### Locating a target value of Young's modulus among crystals that contain scandium

This section describes a search among 10 crystals that contain scandium for a Young's modulus of 218 GPa (tolerance 3 GPa). Candidates were calculated sequentially with SevenNet-0+D3(BJ) in SevenNet 0.13.0.

For reference, the values of volume per atom obtained in earlier calculations are summarised below for all candidates.

| candidate | structure | volume per atom (Å³) |
|---|---|---|
| Sc4ZrTi2O12 | R-3 | 11.33 |
| Sc2Sb2Te5Se | R3m | 29.00 |
| Y2ScAlO6 | C2/m | 11.37 |
| ScTaGe2O8 | I-4m2 | 11.38 |
| La2ScAlO6 | C2/m | 12.05 |
| ScInSiGeO7 | P1 | 12.42 |
| ScAlInN3 | P3m1 | 10.78 |
| LaScAl2O6 | P2_1/c | 12.22 |
| YScInN3 | Cmcm | 12.93 |
| YScTa2O8 | P2 | 12.35 |

Among crystals that contain scandium, a larger volume per atom has in earlier results mostly gone with a lower Young's modulus. The selection of candidates was guided accordingly. The first calculation, for YScTa2O8, yields a Young's modulus of 138 GPa. This is too low, so a crystal with a smaller volume per atom was chosen next: ScAlInN3, with a volume per atom of 10.78 Å³. It gives 223 GPa. From the last two results, a linear estimate gives a volume per atom of approximately 10.87 Å³. Among the candidates not yet calculated, Sc4ZrTi2O12 (11.33 Å³) is nearest, and its value is 217 GPa. This crystal is therefore the one sought, and the search ends here.